Which of 13 crystals of space group C2 comes to a formation energy of -2.027 eV/atom, within 0.080 eV/atom, was determined through successive PBE calculations in the unnamed code, one candidate per run.

The candidates are listed below together with their known mean atomic masses.

| candidate | mean atomic mass (u) |
|---|---|
| Ga3In2N5 | 51 |
| YSc4GaN6 | 35 |
| Si4Ge3CO16 | 25 |
| Cu2As2O7 | 35 |
| LuScSi2O7 | 35 |
| Ge3Se2O4 | 49 |
| Au4N3Cl3 | 94 |
| Hg4GeSnSe8 | 116 |
| Si2GeCO8 | 22 |
| YSc4AlN6 | 32 |
| Mg2Zn3CdO6 | 38 |
| YSc4InN6 | 39 |
| ZnHg2Te3 | 142 |

For crystals of space group C2, earlier calculations indicate that the formation energy is mostly higher where the mean atomic mass is higher. The search made use of this.

1. A calculation for Cu2As2O7, the first candidate, yields -0.900 eV/atom.
2. Since the value exceeds the target, the next candidate is Si2GeCO8, whose mean atomic mass is lower at 22 u. Its result is -1.953 eV/atom.

This crystal is therefore the one that was sought, and the search ended there.